At which strain along [0001] under uniaxial stress does the transverse strain of AuPdSn2 (P-3m1) reach -0.523 %, within 0.050 %? We answer this with PBE calculations in VASP 6.6.1. The setting must come from the list -1.5, -0.75, +0.75 and +1.5 %, as these are the only values at which a run is possible.

The first run, at -0.75 %, gives 0.252 %. So far the value is too high. Given that a crystal that is stretched in one direction usually shrinks across it, the search turns to +0.75 %, where the calculation yields -0.256 %. A straight line through the two latest runs meets the target near +1.54 %. The closest setting on offer is +1.5 %. It returns -0.503 %. This lies within the tolerance, and the search ends after three runs.